The task was to find, among 13 crystals of space group R3m, one whose effective electron mass was 0.33 mₑ within 0.01 mₑ. Candidates were calculated one at a time with vdW-DF-cx in SIESTA. The table below lists the minimum direct gap of each candidate from earlier calculations.

| candidate | minimum direct gap (eV) |
|---|---|
| KScH2F2 | 3.486 |
| AlCdSbSe | 0.530 |
| Al5As4P | 2.073 |
| ScInN2 | 1.375 |
| YScIn2N4 | 1.284 |
| AlCuAsCl | 1.365 |
| Mg2Zn3Te4Se | 0.819 |
| Mg2PBr | 0.491 |
| LiAlSe2 | 0.761 |
| Mg2Zn5O7 | 1.230 |
| MgHgS2 | 0.845 |
| MgZnSeS | 2.006 |
| Mg2Cd3Te4Se | 0.710 |

We relied on a trend seen earlier for crystals of space group R3m, where those with a larger minimum direct gap mostly also had a larger effective electron mass.

The search began with Mg2Zn3Te4Se, at 0.13 mₑ.

To bring the value up, we picked MgHgS2, with a larger minimum direct gap of 0.845 eV, and obtained 0.11 mₑ.

For MgHgS2, the value went the wrong way, which showed that the minimum direct gap was not the only factor. We carried on. Since the result was too low, we chose Mg2Zn5O7, with a larger minimum direct gap of 1.230 eV. It gave 0.21 mₑ.

A straight line through the last two results put the target at a minimum direct gap of about 1.692 eV. Of those left, MgZnSeS came nearest, at 2.006 eV, and gave 0.16 mₑ.

MgZnSeS did not follow the rule of thumb, and its result moved away from the target. The minimum direct gap was clearly not all that mattered, and we kept going. Since the result was too low, we chose Al5As4P, with a larger minimum direct gap of 2.073 eV. It gave 0.32 mₑ.

This crystal was the one sought, which ended the search.